# Exercise: tuning the band gap of Na3BrCl2 (P-6m2) through the biaxial strain in the (0001) plane

The task is to find the biaxial strain in the (0001) plane that brings the band gap of Na3BrCl2 (P-6m2) to 3.772 eV, within 0.005 eV. Each run is a calculation with PBEsol in FLEUR MaX-R8.1. Runs are possible only at the settings -3, -1.5, 0, +1.5 and +3 %.

Step 1: run at -1.5 %. The value is 3.817 eV. This is too high. One run alone does not tell us which way to go, so we try -3 %. It gives 3.769 eV. That is close enough to 3.772 eV. No further run is needed. The exact target of 3.772 eV would correspond, by interpolation, to about -2.91 %.